The isotopically pure lattice thermal conductivity at 300 K of AlN (wurtzite) is to reach 345 W/(m K), within 2 W/(m K), by a suitable choice of biaxial strain in the (11-20) plane. Calculations with PBEsol in VASP find it. The available settings are limited to -2.25, -1.5, -0.75 and 0 %.

Run 1, at 0 %, gives 316 W/(m K). Too low already at the end setting: this leaves only the settings on one side. Trying −1.5 % next gives 339 W/(m K). Still short of the target in the right direction, we move further to −2.25 %. It yields 346 W/(m K). Close enough to 345 W/(m K), within the tolerance. Done.